A minimum direct gap of 11.4 eV, within 0.1 eV, is sought among 12 crystals that contain sulfur. Candidates are calculated one after another with GLLB-SC in GPAW 26.7.0. The crystal structures had been relaxed with PBE before these calculations. The mean atomic mass of each candidate is already known. It is listed below.

| candidate | structure | mean atomic mass (u) |
|---|---|---|
| Zn4SeS3 | P3m1 | 54.6 |
| HgPbS2 | R3m | 118.0 |
| Mg2Zn2SeS3 | Amm2 | 44.3 |
| Mg4Te2SeS | Pm | 57.9 |
| BaMgTeS | R3m | 80.3 |
| KBiS2 | R-3m | 78.0 |
| CdS | P6_3mc | 72.2 |
| Zn3Hg3TeSe3S2 | P31m | 102.2 |
| HgPbS2 | P3m1 | 118.0 |
| BeSO4 | I-4 | 17.5 |
| CdHgS2 | R3m | 94.3 |
| TlPt2S3 | P-3m1 | 115.1 |

Among crystals that contain sulfur, a higher mean atomic mass mostly goes with a smaller minimum direct gap, according to earlier results. The search made use of this.

The first calculation, for KBiS2, gives 3.2 eV. The result is below the target. So the next candidate has a lower mean atomic mass: BeSO4, at 17.5 u. It gives 11.4 eV. This crystal is therefore the one sought.